**Determination of the share of Zr replaced by Hf that sets the volume per atom of ZrSiS (P4/nmm)**

For ZrSiS (P4/nmm), the share of Zr replaced by Hf is varied until the volume per atom equals 16.570 Å³ within 0.020 Å³. Each run uses PET-MAD-S 1.6+D3(BJ) in UPET. Runs are possible only at the following settings: 0, 25, 50, 75 and 100 %.

Starting point: 75 %, with a result of 16.431 Å³. This is below the target. One run does not show which direction raises the value, so a second run is made at 50 %. It gives 16.556 Å³. The result matches 16.570 Å³ within the tolerance. The search ends here.